To find the pressure at which AlGa2P3 (Cm) had a minimum direct gap of 1.515 eV, within 0.005 eV, a series of WC calculations was run in SIESTA. Runs could be performed only at 0, 1, 2, 3 and 4 GPa.

Starting at 0 GPa, the first result was 1.452 eV. Since the first run was at the limit of the range and gave too low a value, every remaining candidate lay on one side of it. The following run used 1 GPa and returned 1.485 eV. A straight line through the last two runs reached the target at about 1.9 GPa. The nearest available setting was 2 GPa, which gave 1.514 eV. The search was therefore finished, having reached 1.515 eV within the tolerance.